Finding the biaxial strain in the (001) plane that gives Si5GeN8 (I-4) the wanted minimum direct gap

At what biaxial strain in the (001) plane does the minimum direct gap of Si5GeN8 (I-4) come to 3.94 eV, within 0.01 eV? This is settled by calculations with tblite 0.8.0 using GFN1-xTB. Because runs can be performed only at -0.8, 0, +0.8 and +1.6 %, the discussion that follows is confined to these settings.

The search begins at 0 %, where the result is 3.90 eV.

The first value undershoots, and to learn which way to proceed a run at −0.8 % is added, which gives 3.96 eV. The search ended without a suitable setting. The target of 3.94 eV lies between the results for −0.8 % and 0 %, which are neighbours among the available settings, but neither falls within the tolerance. The closer of the two is −0.8 %, with 3.96 eV, and a straight line between the two results reaches the target at about −0.53 %.